The aim here is to find the share of Sb replaced by As at which YSb (rock salt) attains a volume per atom of 24.6 Å³, to within 0.3 Å³. The volume per atom is computed with PBE in Quantum ESPRESSO. It should be kept in mind that the calculations were restricted to 0, 33.3, 66.7 and 100 %.

A first calculation at 66.7 % gives a value of 26.4 Å³. The value is too high, but with only one point the direction is unclear. A run at 0 % gives 29.9 Å³. The direction of that step was wrong. Trying 100 % on the other side instead, the result is 24.7 Å³. With the result now inside the tolerance, the search ends. It required three runs in all.